### Searching crystals that contain fluorine for a given minimum direct gap

Task: among 9 crystals that contain fluorine, identify one whose minimum direct gap is 8.33 eV to within 0.20 eV. The minimum direct gap is obtained with PBE calculations in FLEUR MaX-R8.1, one crystal at a time.

Each candidate's mean atomic mass is already available and is listed here.

\begin{tabular}{lrr}
\hline
candidate & structure & mean atomic mass (u) \\
\hline
BaMgF4 & P4/mmm & 40 \\
PbIF & P4/nmm & 118 \\
CsPbF3 & cubic perovskite & 79 \\
CaCdF4 & R-3m & 38 \\
Ag2ClF & P4/mmm & 68 \\
LiScF4 & R-3m & 21 \\
Rb2HfF6 & P-3m1 & 51 \\
YF3 & ReO3 type & 36 \\
BeF2 & P3\_121 & 16 \\
\hline
\end{tabular}

In earlier results for crystals that contain fluorine, the mean atomic mass and minimum direct gap mostly move in opposite directions, a higher mean atomic mass going with a smaller minimum direct gap. This shapes the choice.

Candidate 1 is BaMgF4, with a minimum direct gap of 5.46 eV.

Since the value falls short of the target, we choose a lower mean atomic mass: BeF2 (16 u), which gives 8.44 eV.

That is close enough to the target, so this crystal is the answer.